# Which of the films that contain germanium meets the surface energy target

Using LDA in SIESTA 5.4.2, candidates from 11 films that contain germanium are calculated in turn to find a surface energy of 0.82 J/m², within 0.06 J/m².

From earlier calculations, mean nearest-neighbour distance for each candidate is as follows.

| candidate | crystal structure | film | mean nearest-neighbour distance (Å) |
|---|---|---|---|
| BeGeAs2(11-20) | R3m | 5.7 Å | 2.27 |
| TiNiGe2(100) | Pmn2_1 | 7.7 Å | 2.44 |
| AuGe2(311) | fluorite | 9.3 Å | 2.58 |
| NiGe(100) | Pnma | 10.6 Å | 2.33 |
| Co2SiGe(100) | P2_1 | 8.9 Å | 2.30 |
| VGe2Sb(11-20) | R3m | 3.6 Å | 2.41 |
| GeSnSb2(11-20) | R3m | 4.8 Å | 2.81 |
| CaSiGe(11-20) | R3m | 7.8 Å | 2.57 |
| Cu2GeSe3(010) | Imm2 | 11.9 Å | 2.34 |
| CrGeTe2(001) | Pnnm | 6.1 Å | 2.78 |
| GeSb2Te4(10-11) | R-3m | 3.7 Å | 2.89 |

Guide for the choice: in earlier results for films that contain germanium, mean nearest-neighbour distance and surface energy mostly move in opposite directions, a larger mean nearest-neighbour distance with a lower surface energy.

TiNiGe2(100) is calculated first and gives 1.50 J/m². That is too high, so the next candidate should have a larger mean nearest-neighbour distance: CrGeTe2(001), with 2.78 Å, which gives 0.71 J/m². That is below the target, so the next candidate should have a smaller mean nearest-neighbour distance: AuGe2(311), whose mean nearest-neighbour distance is 2.58 Å. It gives 0.84 J/m². The search ends here, with this crystal as the answer.